Looking among 12 crystals of 5 elements for a band gap of 1.456 eV within 0.200 eV. Band gap is calculated for one candidate at a time, with r2SCAN in GPAW 26.7.0.

Each candidate with its known mean atomic mass:

```
candidate      structure  mean atomic mass (u)
K2BaMgP2O8         P-3m1                    31
Hf2TaNbWC5            Cm                    87
ScTaNbAlO8            Cm                    39
Sr4MgCdSi4O14        P-4                    34
CsKAgSbCl6         F-43m                    61
CdCu2SnTeSe3        Ama2                    90
Na2CaYCuS4         P-42m                    41
Al3B3SbP2N3         P31m                    28
Ba2SrCaTi4O12       I4mm                    39
AlGa2InSbAs3          Cm                    78
RbCdHCO3           P-6m2                    37
AlB3AsPN2             Cm                    24
```

Earlier results for crystals of 5 elements show that those with a higher mean atomic mass mostly have a smaller band gap. This guides the choice. Run 1 is Sr4MgCdSi4O14, with band gap at 4.527 eV. To bring the result down, CsKAgSbCl6 was tried, having a higher mean atomic mass of 61 u. It gives 1.577 eV. It is within tolerance, so this is the crystal sought.